At which share of P replaced by Sb does the volume per atom of GaP (zinc blende) come to 28.64 Å³, within 0.40 Å³? This is determined with r2SCAN in the unnamed code. No settings other than 0, 12.5, 50, 87.5 and 100 % were considered in the runs.

At 50 %, the first run yields 24.29 Å³. The value falls short of the target, but the direction of change cannot be told from a single run. A further run at 87.5 % gives 27.69 Å³. From the last two runs, a straight line suggests about 98 %. The closest setting available is 100 %, which yields 28.82 Å³. This result lies within the tolerance, so no further runs are made.

The table below gives every run in the order performed.

| share replaced (%) | volume per atom (Å³) |
|---|---|
| 50 | 24.29 |
| 87.5 | 27.69 |
| 100 | 28.82 |